At which pressure does the volume per atom of Sr2Tl2PN (Pmmm) come to 27.544 Å³, within 0.070 Å³? This was answered with r2SCAN calculations in VASP. Runs were possible only at 0, 0.5, 1 and 2 GPa.

The first run, at 0 GPa, gave 28.082 Å³. The value so far was too high. Since pressure lowers the volume per atom, the next run used 1 GPa, which gave 27.358 Å³.

With the target between the values at 0 GPa and 1 GPa, the next setting was 0.5 GPa. It returned 27.707 Å³. The target, 27.544 Å³, was bracketed by 0.5 GPa and 1 GPa but not reached within the tolerance by either. Of the two, 0.5 GPa was closer and gave 27.707 Å³. On a straight line between the results, the target fell at about 0.73 GPa.